# Search over shear strain between [001] and [110] for a target band gap in Si3N4 (I-43d)

Which shear strain between [001] and [110] gives Si3N4 (I-43d) a band gap of 4.00 eV, within 0.01 eV? Runs with PBE in VASP 6.6.1 are used to find it. Runs are available only at 0, +1.12, +2.25 and +3.38 %.

Run one is at 0 % and gives 4.03 eV. The starting setting was the most extreme one available. Its value exceeded the target. Settings on the far side do not exist, so the search moved the other way. With +1.12 %, the value is 3.98 eV. No available setting reaches 4.00 eV within the tolerance. The bracketing neighbours are 0 % and +1.12 %. The closest result is 3.98 eV, from +1.12 %. A straight line through both results crosses the target at roughly +0.7 %.